At what strain along [11-20] under uniaxial stress does the volume per atom of Rh6Sn5B2 (P-62m) reach 16.81 Å³, within 0.01 Å³? Calculations with SevenNet-l3i5 in SevenNet answer this. Calculations can be done for -0.8, 0, +0.8 and +1.6 % and for no other setting.

Start at 0 %. This gives 16.74 Å³. Current value: too low. Because stretching a crystal usually gives it more volume, we move to +0.8 %. Result: 16.77 Å³. A straight line through the last two runs reaches the target near +1.87 %. The nearest available setting is +1.6 %, which gives 16.81 Å³. This meets the target, 16.81 Å³, within the tolerance. The search took three runs.